Which of 13 crystals that contain lead has a Young's modulus of 37 GPa, within 6 GPa? We calculated the Young's modulus with MACE-MPA-0 in MACE, one candidate at a time. The following table gives the volume per atom of the candidates, taken from earlier calculations.

| candidate | structure | volume per atom (Å³) |
|---|---|---|
| SiGe2Pb3 | P3m1 | 31.3 |
| PtSnPbC | P3m1 | 21.5 |
| Pb8TeSe6S | P2/m | 30.5 |
| SiGePbN4 | Pm | 13.9 |
| NbCoPb | half-Heusler | 18.8 |
| ZnPdRuPb | P4mm | 16.9 |
| SnPb5O8 | P4_22_12 | 19.1 |
| Si4Ge5Pb | R3m | 23.5 |
| PbZrO3 | cubic perovskite | 14.9 |
| ZrTi2Pb3O9 | Cmm2 | 14.8 |
| TiAl2PbO6 | P4/mmm | 10.4 |
| SnPb2Se4 | Ama2 | 31.1 |
| Sr6SnPbO2 | Fm-3m | 27.7 |

Earlier results for crystals that contain lead show that those with a larger volume per atom mostly have a lower Young's modulus. This trend was used to guide the choice among the candidates. We began with NbCoPb, for which the Young's modulus is 182 GPa. To lower the result, we selected a crystal with a larger volume per atom: SiGe2Pb3, at 31.3 Å³. Its calculation yields 37 GPa. With the tolerance met, this crystal is identified as the one sought.